The task is to find, among 12 crystals that contain oxygen, a crystal with a mean nearest-neighbour distance of 2.230 Å, within 0.010 Å. Each candidate is calculated in turn with SG4 in VASP. We already have the mean atomic mass for all candidates, as listed below.

```
candidate                  mean atomic mass (u)
SrSiO3 (cubic perovskite)                 32.74
ReO3 (ReO3 type)                          58.55
MgGa2O4 (spinel)                          32.54
LaLuO3 (Pnma)                             72.38
Zr3O (R-3c)                               72.42
LaAlO3 (R-3c)                             42.78
VGaO2 (R-3m)                              38.17
Ba2Al3GaO8 (P3)                           39.52
SrAs2O6 (P-31m)                           37.05
YBi3Se2O4 (Amm2)                          93.78
SnO2 (I4_1/amd)                           50.24
CdCu2SiO4 (Pmn2_1)                        41.45
```

Among crystals that contain oxygen, a higher mean atomic mass has mostly gone with a larger mean nearest-neighbour distance in earlier results, which helps us decide what to try.

1. The search begins with MgGa2O4, which gives 1.979 Å.
2. Since the result is below the target, we pick a crystal with a higher mean atomic mass, namely ReO3 (58.55 u). It gives 1.884 Å.
3. Against expectation, ReO3 ends up further from the target. The mean atomic mass is only part of the picture, and the search continues. With the result below the target, the next choice is YBi3Se2O4, which has a higher mean atomic mass of 93.78 u. Its result is 2.451 Å.
4. Since the result is above the target, we pick a crystal with a lower mean atomic mass, namely LaLuO3 (72.38 u). It gives 2.230 Å.

That lies close enough to 2.230 Å, so this is the crystal the search was meant to find.